We are given 11 crystals of space group Cm and wish to find one whose band gap lies within 0.05 eV of 1.20 eV. The band gap is computed for a single candidate at a time, with LDA in FLEUR MaX-R8.1. The crystal structures had been relaxed beforehand with rev-vdW-DF2.

The table lists the candidates together with their mean atomic masses, which are already known.

```
candidate  mean atomic mass (u)
CdSnO2                       66
GaInTe2                     110
NbWTe4                      131
CdSn3O4                      67
NbWSe4                       99
AlB2N3                       15
Mg2CuGeO4                    31
GaInS2                       62
GeSn3O4                      62
NbWS4                        67
GaInSe2                      86
```

Earlier results for crystals of space group Cm show that those with a higher mean atomic mass mostly have a smaller band gap. We use this to guide the choice.

Take CdSn3O4 first. Its calculated band gap is 0.83 eV.

Since the value is too low, we choose GaInS2, with a lower mean atomic mass of 62 u, and obtain 1.22 eV.

With this result we have found the crystal sought, and the search ends.